Picking from crystals that contain potassium the crystal closest to a target band gap

We look among 17 crystals that contain potassium for one whose band gap is 4.63 eV, to within 0.30 eV. Each candidate is calculated separately with LDA in GPAW 26.7.0. The crystal structures were relaxed beforehand with PBEsol, a different method from the one used here. Known beforehand, the mean atomic mass of the candidates:

```
candidate                 mean atomic mass (u)
KTaO3 (cubic perovskite)                 53.61
KAlSiO4 (P31c)                           22.59
KHgAs3O6 (R3)                            50.95
KLiTa2O6 (C2)                            50.39
K2BiPCO7 (P2_1/m)                        36.85
KCl (rock salt)                          37.27
K2WCl6 (Fm-3m)                           52.75
K2MgF4 (I4/mmm)                          25.50
KLaTi2O6 (I-42m)                         36.97
K3NbO8 (I-42m)                           28.18
KInS2 (I-42d)                            54.51
CsKHfF6 (P3m1)                           51.61
K3NaTeSeO6 (P3)                          36.90
K4Ag2BiAs (Amm2)                         82.00
CsKTlAgCl6 (P4/nmm)                      69.70
KAgH2O2 (Pma2)                           30.16
KLaZr2O6 (P4/mmm)                        45.64
```

Among crystals that contain potassium, a higher mean atomic mass has mostly gone with a smaller band gap in earlier results, so the search uses that.

1. Starting with KLaZr2O6, we get a band gap of 2.98 eV.
2. Too low. So next a crystal with a lower mean atomic mass: KAgH2O2, whose mean atomic mass is 30.16 u. It gives 1.13 eV.
3. The result for KAgH2O2 moved away from the target, against the rule of thumb. So the mean atomic mass is not all that counts. The search goes on. Since that is too low, we pick a crystal with a lower mean atomic mass, namely KAlSiO4 at 22.59 u. It gives 4.39 eV.

This is the crystal that was sought, with a value matching 4.63 eV.